Question: which of 13 crystals of space group P-6m2 has a mean nearest-neighbour distance of 2.00 Å, within 0.03 Å? The mean nearest-neighbour distance is calculated for one candidate at a time, with SCAN in VASP.

For each candidate the table gives the mean atomic mass, which is known beforehand.

```json
[
  {"candidate": "TaCo6Mo", "mean atomic mass (u)": 78.81},
  {"candidate": "ZrTiN2", "mean atomic mass (u)": 41.78},
  {"candidate": "LuSc2AlO6", "mean atomic mass (u)": 38.79},
  {"candidate": "InBiS2", "mean atomic mass (u)": 96.98},
  {"candidate": "SiSn", "mean atomic mass (u)": 73.40},
  {"candidate": "Li2CdSi", "mean atomic mass (u)": 38.59},
  {"candidate": "TaCo6W", "mean atomic mass (u)": 89.80},
  {"candidate": "KCdCClO3", "mean atomic mass (u)": 35.28},
  {"candidate": "Li2CdGe", "mean atomic mass (u)": 49.73},
  {"candidate": "Li2CdPb", "mean atomic mass (u)": 83.37},
  {"candidate": "W3Mo2N5", "mean atomic mass (u)": 81.35},
  {"candidate": "Li2CdSn", "mean atomic mass (u)": 61.25},
  {"candidate": "ScV2BrN2", "mean atomic mass (u)": 42.46}
]
```

Guide for the choice: in earlier results for crystals of space group P-6m2, mean atomic mass and mean nearest-neighbour distance mostly rise together. Starting with SiSn, the mean nearest-neighbour distance comes out at 2.48 Å. Since the value is too high, a crystal with a lower mean atomic mass is chosen next. This is KCdCClO3, with 35.28 u, and it gives 1.88 Å. The last two results, joined by a straight line, point to a mean atomic mass of about 42.90 u. Taking ScV2BrN2, at 42.46 u, gives 2.10 Å. By a straight-line estimate the target lies at a mean atomic mass of about 39.20 u. Next is LuSc2AlO6 (38.79 u), the closest left: 2.00 Å. It meets the target of 2.00 Å. This is the crystal sought.